The question is which of 9 crystals that contain tin has a formation energy equal to -1.11 eV/atom to within 0.03 eV/atom. Candidates are calculated one after another with r2SCAN+D3(BJ), using VASP 6.6.1.

The volume per atom of each candidate, known from earlier calculations, is listed below.

| candidate | structure | volume per atom (Å³) |
|---|---|---|
| Zr3SnS8 | Cm | 23.04 |
| NbSnS4 | C2/m | 21.73 |
| Sn3Se4S2 | P3m1 | 25.15 |
| SnSeS | P2_1/m | 24.70 |
| Sn4Se7S | Pm | 25.87 |
| ZrSnSe2S2 | P3m1 | 24.32 |
| HfSnTe4 | P2/m | 32.27 |
| HfSnTe3S | Pm | 30.61 |
| Sn5TeSe8S | P3m1 | 26.53 |

The choice is guided by earlier results for crystals that contain tin: in these, the formation energy is mostly higher where the volume per atom is larger.

Starting with Zr3SnS8, the calculation yields a formation energy of -1.51 eV/atom. To raise the result, Sn5TeSe8S is chosen, whose volume per atom is larger (26.53 Å³). Its value is -0.41 eV/atom. From a linear estimate, the target corresponds to a volume per atom near 24.31 Å³. ZrSnSe2S2, with 24.32 Å³, is the nearest remaining choice and gives -1.11 eV/atom. This crystal meets the criterion, which concludes the search.